Our aim was to find a candidate among 13 crystals of space group R-3m that contain tellurium with a band gap within 0.1 eV of 1.6 eV. The calculations were done one crystal at a time in VASP 6.6.1 with PBE. Here are the volumes per atom of all the candidates, as found in earlier calculations.

| candidate | volume per atom (Å³) |
|---|---|
| Ga2TeN | 17.71 |
| TlSbTe2 | 34.79 |
| Eu2TeSe | 31.33 |
| In2TeN | 21.02 |
| Ge2TeSe | 24.87 |
| Al2TeN | 15.93 |
| GaAuTe2 | 24.97 |
| Ca2TeSe | 29.53 |
| Pb2TeS | 31.01 |
| Mg7Te6Se | 25.78 |
| Pb8TeSeS6 | 28.40 |
| Cs4CdHgTe2 | 47.62 |
| Cd2TeS | 24.73 |

Our choice was guided by earlier results for crystals of space group R-3m that contain tellurium, where those with a larger volume per atom mostly also have a larger band gap.

1. For Ga2TeN, our first candidate, we get a band gap of 0.0 eV.
2. The value is below the target, so we picked Cs4CdHgTe2, which has a larger volume per atom (47.62 Å³). Its result is 1.7 eV.

This crystal fits the target of 1.6 eV, and the search ends after two runs.